Search over biaxial strain in the (001) plane for a wanted in-plane stress of TiCoF6 (P4/mmm)

Runs with r2SCAN in the unnamed code were made to find the biaxial strain in the (001) plane at which TiCoF6 (P4/mmm) had an in-plane stress of -4.00 GPa, within 0.30 GPa. Runs were possible only at the following settings: -1.6, -0.8, +0.8 and +1.6 %.

Starting at -0.8 %, the calculated value was -1.81 GPa. The current value was too high, and more stretching needs more tensile stress. Accordingly, -1.6 % was chosen as the next setting. Its run gave -3.89 GPa. The result lay close enough to the target of -4.00 GPa, so the search stopped here.